Task: find the share of O replaced by N that gives ZnSiO3 (R3m) a gap between filled and empty levels of 0.834 eV, within 0.100 eV. The answer comes from r2SCAN calculations done in VASP. Only 0, 4.76, 8.33 and 16.67 % are possible as settings for the runs.

The search starts at 16.67 %. The result is 0.498 eV.
An end setting was tried first, and the value it gave lies below the target. The remaining candidates are therefore all on one side. 4.76 % is next and yields 1.538 eV.
The results at 4.76 % and 16.67 % bracket the target. The next run is at 8.33 %, in between, and gives 1.200 eV.
The target of 0.834 eV lies between the results for 8.33 % and 16.67 %, which are neighbouring settings. Neither result is within the tolerance. The closer one is 16.67 %, with 0.498 eV. A straight line between the two results reaches the target at about 12.7 %.